### ScAs (rock salt): setting the product of resistivity and mean free path by adjusting the pressure

The question was at which pressure the product of resistivity and mean free path of ScAs (rock salt) reaches 49.739 ×10⁻¹⁶ Ω m², to within 0.500 ×10⁻¹⁶ Ω m². I've tried to answer it with r2SCAN calculations in the unnamed code. The calculations can only be run at 0, 2, 4 and 8 GPa.

The first run, at 8 GPa, gave 42.423 ×10⁻¹⁶ Ω m². The first run used a setting at one end of the range, and its result was too low. That leaves only the settings on one side, so I tried 2 GPa next, which gave 49.581 ×10⁻¹⁶ Ω m². That falls within the tolerance, so no further runs were needed.